A search through crystals that contain germanium for a specific shear modulus

The question is which of 14 crystals that contain germanium has a shear modulus of 52.24 GPa, within 5.00 GPa. The shear modulus is calculated with PBEsol in VASP 6.6.1, one candidate at a time.

Here are the volumes per atom of the candidates, taken from calculations done before:

```
candidate	volume per atom (Å³)
SiGe (Cm)	21.293
TlGeI3 (cubic perovskite)	37.556
Si2GeSnO8 (P2/m)	9.273
Hf2GeSnO8 (P2/m)	11.613
Ti3GeN4O2 (P1)	15.827
W2Si3Ge (Amm2)	13.760
HfGeO4 (P-42_1m)	10.877
YRu2Ge2 (I4/mmm)	17.323
CsGeI3 (R3m)	39.939
SrGeO3 (cubic perovskite)	11.040
CdGeO3 (R-3)	11.409
SiGe6O8 (F-43m)	15.835
ZrSi3Ge2N8 (C2)	10.961
Ge4TeSe2S (P4/mmm)	22.070
```

Looking at earlier results for crystals that contain germanium, the ones with a larger volume per atom mostly show a lower shear modulus, so the volume per atom serves as a guide in the choice.

1. For CsGeI3, the first one tried, the shear modulus is 10.38 GPa.
2. The result is below the target, so I moved to a crystal with a smaller volume per atom, namely TlGeI3 (37.556 Å³). That gives 12.28 GPa.
3. Too low. A smaller volume per atom should help, so SiGe is next, with a volume per atom of 21.293 Å³, and it gives 56.62 GPa.

So this crystal is the one, found after three runs.